We look for the strain along [001] under uniaxial stress that gives BaAg2SnSe4 (I222) a volume per atom of 29.15 Å³, within 0.03 Å³, using PBE calculations in GPAW. You may choose from -3, -1.5, 0, +1.5 and +3 %, and no other settings are possible.

At 0 %, the first run gives 29.52 Å³.

So far the result is too high, and it is known that stretching a crystal usually gives it more volume. The search therefore continues with -3 % and obtains 29.16 Å³.

That is close enough to 29.15 Å³ to lie within the tolerance, so the search stops after two runs.